Goal: among 11 crystals that contain tin, one with a formation energy of −1.5882 eV/atom, within 0.0800 eV/atom. The formation energy is calculated per candidate with MACE-MPA-0 in MACE.

Known values of the mean nearest-neighbour distance from earlier calculations are given for all candidates in the table below.

\begin{tabular}{lrr}
\hline
candidate & structure & mean nearest-neighbour distance (Å) \\
\hline
Nb6HgSn & Pm-3 & 2.7296 \\
CoNiSn4 & P4/nmm & 2.6866 \\
KSn2BiO6 & C2/m & 2.1058 \\
MgAu2Sn2Pb & R3m & 2.8462 \\
ZrTiSnPb3O9 & Cm & 2.0708 \\
AlCuSn2O6 & R3 & 1.9959 \\
SnPbTeS & R3m & 3.0049 \\
LiCdPtSn & F-43m & 2.8539 \\
SnSiO4 & Ima2 & 1.7337 \\
CdCu2SnTe4 & I-42m & 2.6710 \\
Zr2HfSnO8 & I-4 & 2.0498 \\
\hline
\end{tabular}

For crystals that contain tin, earlier results link a larger mean nearest-neighbour distance to a higher formation energy in most cases. The choice of candidates follows this rule. The search begins with LiCdPtSn, which gives −0.4673 eV/atom. This is too high, so the next candidate has a smaller mean nearest-neighbour distance: KSn2BiO6, with 2.1058 Å. It gives −1.5722 eV/atom. This is the crystal the search was looking for.